At which biaxial strain in the (001) plane does the strain normal to the plane of Si3Sn (P-4m2) reach −1.8 %, within 0.2 %? Calculations with GFN1-xTB in tblite answer this. Calculations are available only at the following settings: -1.6, -0.8, +0.8 and +1.6 %.

We start at −0.8 % and obtain 0.9 %.

The value so far is too high. Since a crystal that is stretched in a plane usually gets thinner across it, the next run moves to +1.6 %, which gives −1.8 %. That falls within the tolerance, which ends the search. It took two runs in total.